This section searches 12 crystals that contain gallium for one whose effective electron mass is 0.172 mₑ, within 0.010 mₑ. Each candidate is calculated in turn with PW91 in SIESTA 5.4.2. All structures used here had first been relaxed with PBE. Values of the band gap for all candidates come from earlier calculations and are shown here.

\begin{tabular}{lr}
\hline
candidate & band gap (eV) \\
\hline
AlGa5In2N8 (P3m1) & 0.61 \\
ScAlGa2In2N6 (Cm) & 1.27 \\
ScGa3O6 (Cm) & 2.43 \\
AlGa2As3 (Cm) & 0.56 \\
ScAl2GaN4 (Pm) & 3.16 \\
Ga5As2P3 (R3m) & 0.95 \\
AlGa2InO6 (R3) & 2.29 \\
Al5Ga2BN8 (P3m1) & 3.03 \\
LuGaO3 (I4/mcm) & 3.56 \\
LaScGaN3 (P3m1) & 0.69 \\
Sc3Al2Ga2InO12 (R3) & 3.64 \\
Ga6P5N (C222) & 0.77 \\
\hline
\end{tabular}

Since earlier results for crystals that contain gallium show a larger band gap mostly going with a larger effective electron mass, the band gap is used to guide the choice.

Starting with AlGa2InO6, the calculation gives 0.225 mₑ. This is above the target, and ScAlGa2In2N6 is chosen next for its smaller band gap of 1.27 eV. It yields 0.167 mₑ. The search ends here, as this crystal is the one that was looked for.